Finding a crystal with a chosen density among crystals of three elements

Which of 17 crystals of three elements has a density of 7.777 g/cm³, within 0.300 g/cm³? To find out, I calculated the density for one candidate at a time. I used r2SCAN+rVV10 in the unnamed code. The mean atomic mass does not need to be calculated. The table lists it for every candidate.

| candidate | mean atomic mass (u) |
|---|---|
| SiPbN2 (P3m1) | 65.8 |
| AgAu3O2 (R-3m) | 121.8 |
| CaCd2Sb2 (P-3m1) | 101.7 |
| GeSn6C5 (P3m1) | 70.4 |
| BaZn4Si3 (P4/mmm) | 60.4 |
| AuPd5C2 (C2) | 94.1 |
| YHO (Fddd) | 35.3 |
| W2S3O3 (C2/m) | 64.0 |
| TiZnO3 (R-3) | 32.2 |
| VSbC2 (R3m) | 49.2 |
| Ga2GeTe4 (R-3m) | 103.2 |
| MnCr2S4 (spinel) | 41.0 |
| AlSiS (R-3m) | 29.0 |
| BiSbSe3 (R3m) | 113.5 |
| HfNb3O8 (Cmmm) | 48.8 |
| ZrNiGe (P6_3mc) | 74.2 |
| SnPb2Se3 (P-3m1) | 128.3 |

We use a trend to guide the search. For crystals of three elements, earlier results link a higher mean atomic mass to a higher density in most cases.

1. The first crystal to be calculated is HfNb3O8. It gives 6.758 g/cm³.
2. This result is too low. So the next candidate should have a higher mean atomic mass. I chose W2S3O3, with a mean atomic mass of 64.0 u. It gives 5.209 g/cm³.
3. The result for W2S3O3 is further from the target than before. The rule of thumb predicted the opposite. So the mean atomic mass does not explain everything. The search continues from here. Since the value is too low, the search moves to a higher mean atomic mass. The next candidate is CaCd2Sb2, with 101.7 u. It gives 5.940 g/cm³.
4. This is too low. The next choice is SnPb2Se3, which has a higher mean atomic mass of 128.3 u. Its result is 7.547 g/cm³.

The target of 7.777 g/cm³ is met within the tolerance. The search over crystals took four runs.